### Picking out one of the crystals of space group P4/mmm by its mean nearest-neighbour distance

The aim is to find, among 9 crystals of space group P4/mmm, a crystal whose mean nearest-neighbour distance is 2.0941 Å to within 0.0200 Å. Each candidate is calculated in turn with r2SCAN using the unnamed code.

The table below gives the mean atomic mass of each candidate, which is already available.

```
candidate  mean atomic mass (u)
Nb4WMo5                  103.52
AlInP2                    50.94
HfTiAsC                   78.32
ZrHfPb2O6                 78.01
Sr2HfTaO6                 63.07
LaZn2Re                  113.97
Zn3GeO4                   41.60
NbV3N4                    37.72
GaPd5P                    90.40
```

The choice of candidates is guided by earlier results for crystals of space group P4/mmm, in which a higher mean atomic mass has mostly gone together with a larger mean nearest-neighbour distance.

Sr2HfTaO6 was calculated first and gives a mean nearest-neighbour distance of 2.1895 Å. Being too high, this calls for a candidate with a mean atomic mass that is lower. AlInP2, at 50.94 u, gives 2.6455 Å. For AlInP2 the value went the wrong way despite the rule of thumb, which shows that the mean atomic mass alone does not decide the outcome. Even so, the search goes on. Being too high, this calls for a candidate with a mean atomic mass that is lower. NbV3N4, at 37.72 u, gives 2.0297 Å. A linear estimate from the last two results points to a mean atomic mass of roughly 39.10 u. The nearest remaining crystal is Zn3GeO4 (41.60 u), and its result is 2.0997 Å. That matches the target of 2.0941 Å, and the search ends after four runs.